For Ga6Te3Se2S (single layer), the strain along a shortest lattice vector under uniaxial stress is sought at which the band gap equals 0.999 eV within a tolerance of 0.010 eV. The calculations use PBE in the unnamed code. At settings other than 0, +1.5, +3 and +6 %, no runs could be done.

The first run, at 0 %, gives 1.129 eV. The first run was made at one end of the available range of settings, and its value was too high. Only settings on one side therefore remain, and the next run, at +3 %, gives 1.005 eV. The result therefore agrees with the target of 0.999 eV within the tolerance, and no further run is needed.